Exercise: at which strain along [010] under uniaxial stress does the transverse strain of TiSiO4 (P2) reach 0.035 %, within 0.006 %? Calculations with rigid-ion Morse in LAMMPS 22 Jul 2025 answer this. Runs are possible only at -1.6, -0.8, +0.8 and +1.6 %.

Start at -1.6 %: the result is 0.052 %.

So far the result is too high, and a crystal that is stretched in one direction usually shrinks across it. This points to -0.8 %, which gives 0.021 %. No setting meets the tolerance. The target 0.035 % lies between the results for the neighbours -1.6 % and -0.8 %, but neither is close enough. The nearer is -0.8 %, with 0.021 %, and a straight line between the two reaches 0.035 % at about -1.16 %.